Locating a crystal of a given volume per atom among crystals that contain tantalum

Which of 13 crystals that contain tantalum reaches a volume per atom of 15.980 Å³ within 0.300 Å³? We answer this by calculating each candidate in turn with PET-OMat-S in UPET 0.3.1.

The following table lists the mean atomic mass, known beforehand for every candidate.

```
candidate	structure	mean atomic mass (u)
TaNbC2	C2/m	74
TaMnAlNi	F-43m	80
Zr2TaNbC2N2	Pm	64
TiTa	P3m1	114
Li2TaAsO6	R-3	37
TaNbCo4	P-6m2	85
TaVC	P3m1	81
TaGaSi	P3_212	93
TaAgO3	R-3c	67
ZrTi2TaSi4	Pmm2	60
Li7TaO6	R3	23
TaW7	P-4m2	183
HfTaVC3	P-3m1	74
```

The search draws on earlier results for crystals that contain tantalum, in which the volume per atom is mostly larger where the mean atomic mass is higher.

1. The first candidate is TaMnAlNi, and its volume per atom comes out as 13.389 Å³.
2. Too low. The next candidate, TiTa, has a higher mean atomic mass (114 u) and yields 18.040 Å³.
3. A linear estimate from the last two results suggests a mean atomic mass of about 99 u. Among those left, TaGaSi is closest with 93 u. Its result is 15.736 Å³.

This crystal is the one the search looks for, so it ends here.